# A search over crystals that contain magnesium for a target maximum zone-centre phonon frequency without LO shift

We have 11 crystals that contain magnesium. We want one with a maximum zone-centre phonon frequency without LO shift of 532.1 cm⁻¹, give or take 10.0 cm⁻¹. Each candidate is calculated separately with MACE-MPA-0 in MACE 0.3.16.

We start from what earlier calculations give us. That is the mean nearest-neighbour distance of every candidate, listed below.

```
candidate      structure  mean nearest-neighbour distance (Å)
MgCo5O6               Cm                               1.9950
Mg2TiSnO6           Pmm2                               1.9398
MgBe3Te2S2           R3m                               2.3312
Mg6SnO7             R-3m                               2.1491
MgAgSb      half-Heusler                               2.8501
MgCdSn2O6             R3                               2.0886
MgMn2CdO4             Pm                               2.0535
Mg2Zn3CdO6            Cm                               2.0064
MgNb           CsCl type                               2.8961
MgCu5O6               Cm                               1.9583
Mg2Hf        cubic Laves                               2.9978
```

For crystals that contain magnesium, a larger mean nearest-neighbour distance mostly goes with a lower maximum zone-centre phonon frequency without LO shift. That is what earlier results show. So it guides which candidate we pick. The search begins with MgAgSb. Its maximum zone-centre phonon frequency without LO shift is 149.6 cm⁻¹. That is too low. So we want a crystal whose mean nearest-neighbour distance is smaller. We take MgCo5O6, with a mean nearest-neighbour distance of 1.9950 Å. It gives 489.6 cm⁻¹. The value is below the target. Next comes a crystal with a smaller mean nearest-neighbour distance: Mg2TiSnO6, at 1.9398 Å. Its result is 860.1 cm⁻¹. The value is above the target. Next comes a crystal with a larger mean nearest-neighbour distance: MgCu5O6, at 1.9583 Å. Its result is 526.2 cm⁻¹. That result falls inside the tolerance. The search ends here with this crystal, after four runs.